## Tuning the mean nearest-neighbour distance of Al2SbP (R3m) by strain along [0001] under uniaxial stress

Which strain along [0001] under uniaxial stress gives Al2SbP (R3m) a mean nearest-neighbour distance of 2.4331 Å? The tolerance is 0.0009 Å. Runs with PET-MAD-S 1.6+D3(BJ) in UPET settle this. Runs are available only at the following settings: -3, -2, -1 and 0 %.

The first run, at 0 %, gives 2.4459 Å.

The result up to now is too high. The relevant fact is that stretching a crystal usually moves its atoms apart. This points toward −2 %. At −2 % the value is 2.4335 Å.

This lies within the tolerance, and the search ends.